Target: a median optical transition energy of 7.23 eV for Ga2S3 (Cc), within 0.03 eV. Setting: share of Ga replaced by In. Method: HSE06 in VASP 6.6.1. The available settings are limited to 0, 25, 50 and 100 %.

Run one is at 0 % and comes out at 7.41 eV. Run one used an extreme setting, and its value was too high. That leaves settings on one side only, and 25 % comes next, giving 7.22 eV. That falls within tolerance, which finishes the search in two runs. An interpolation between the runs puts the exact value of 7.23 eV at about 23.7 %.